Finding a crystal with a given volume per atom among crystals of space group I2_12_12_1

Which of 8 crystals of space group I2_12_12_1 has a volume per atom of 12.58 Å³, within 0.60 Å³? We calculate the volume per atom for one candidate at a time, with MACE-MPA-0+D3(BJ) in MACE 0.3.16. For all candidates the mean atomic mass is known in advance. Here it is:

| candidate | mean atomic mass (u) |
|---|---|
| Zn2SeS | 60 |
| LaZrNO2 | 55 |
| MgZnSiO4 | 26 |
| InAgTeS | 96 |
| ZnCdSiO4 | 39 |
| SnSeS | 77 |
| ZnSnAsP | 72 |
| ZnSnSbP | 84 |

We draw on earlier results for crystals of space group I2_12_12_1. In these, a higher mean atomic mass mostly means a larger volume per atom. That steers the choice. The first candidate is ZnSnAsP. Its volume per atom comes out as 23.85 Å³. This is too high. So we pick a crystal with a lower mean atomic mass: ZnCdSiO4, with 39 u. It gives 12.77 Å³. So this crystal is the one we want. The search ends.